### The volume per atom of CaMg2HgO4 (R3m) as a function of pressure

We want to find the pressure at which CaMg2HgO4 (R3m) has a volume per atom of 10.635 Å³, to within 0.060 Å³. The calculations use PBE+D3(BJ) in the unnamed plane-wave code. Calculations can be done at 0, 5, 10, 15 and 20 GPa and at no other settings.

A first run at 0 GPa comes out at 11.695 Å³. The current value is too high. From physics, pressure lowers the volume per atom, so the search moves on to 10 GPa. The result is 10.951 Å³.

Going by a straight line through the two latest runs, the target sits at about 14.2 GPa. We run at 15 GPa and obtain 10.657 Å³. This is within the tolerance, and no further runs are needed.